A hunt through crystals of three elements for a target formation energy

The search is for one of 10 crystals of three elements with a formation energy of −2.67 eV/atom, give or take 0.09 eV/atom. Each candidate is calculated in turn with r2SCAN in VASP 6.6.1.

The table below gives the mean atomic mass, which is known for all candidates:

| candidate | structure | mean atomic mass (u) |
|---|---|---|
| TaMoN2 | Imm2 | 76.2 |
| V2CdO6 | C2/m | 34.5 |
| Sc2NiO4 | I4/mmm | 30.4 |
| CaMgS2 | P4/mmm | 32.1 |
| LaIrGe | I4_1md | 134.6 |
| Al2In3As5 | Cm | 77.3 |
| HfMoSi4 | Cmme | 64.5 |
| Pd6SiGe2 | P-6 | 90.2 |
| Y3CF5 | P-62m | 41.5 |
| Ti3Al8W | Amm2 | 45.3 |

Among crystals of three elements, a higher mean atomic mass has mostly gone together with a higher formation energy in earlier results. That helps decide which candidate to try. First up is HfMoSi4, and its formation energy is −0.33 eV/atom. The result is above the target, so we turn to a crystal with a lower mean atomic mass, namely Sc2NiO4 (30.4 u), which gives −2.63 eV/atom. This crystal fits the target of −2.67 eV/atom, and the search ends here.